# Target maximum zone-centre phonon frequency without LO shift: a search among crystals that contain platinum

This workflow searches 11 crystals that contain platinum for a maximum zone-centre phonon frequency without LO shift of 242 cm⁻¹, accepting results within 7 cm⁻¹. Each candidate is calculated in turn with PET-OMat-S in UPET. Each candidate's mean nearest-neighbour distance has already been calculated. The values are summarised in the table below.

\begin{tabular}{lrr}
\hline
candidate & structure & mean nearest-neighbour distance (Å) \\
\hline
Fe2Ni3Pt3 & P-4m2 & 2.6012 \\
LiInPtPb & F-43m & 2.9599 \\
Al6Pt6W & Cm & 2.5445 \\
FeNiPdPt & R3m & 2.5589 \\
Co3PtSi8 & C2/m & 2.3262 \\
Al7Pt & Fm-3m & 2.8067 \\
PtRu5 & Pmmm & 2.6563 \\
PtSnSe4 & Imma & 2.5718 \\
Pd3PtGe4 & Pm & 2.5136 \\
CoPd3Pt4Si8 & Pm & 2.3984 \\
CoPtSiGe & Pmn2\_1 & 2.3704 \\
\hline
\end{tabular}

For crystals that contain platinum, earlier calculations indicate that a lower maximum zone-centre phonon frequency without LO shift mostly accompanies a larger mean nearest-neighbour distance. The candidates are ranked accordingly.

The calculation for CoPtSiGe, the first candidate, yields a maximum zone-centre phonon frequency without LO shift of 370 cm⁻¹. Too high. The next choice is PtRu5, whose mean nearest-neighbour distance of 2.6563 Å is larger, and it yields 219 cm⁻¹. The last two results, joined by a straight line, indicate a mean nearest-neighbour distance of around 2.6128 Å. The closest candidate still available is Fe2Ni3Pt3 (2.6012 Å). Its result is 243 cm⁻¹. The value is close enough to 242 cm⁻¹, so this is the crystal required.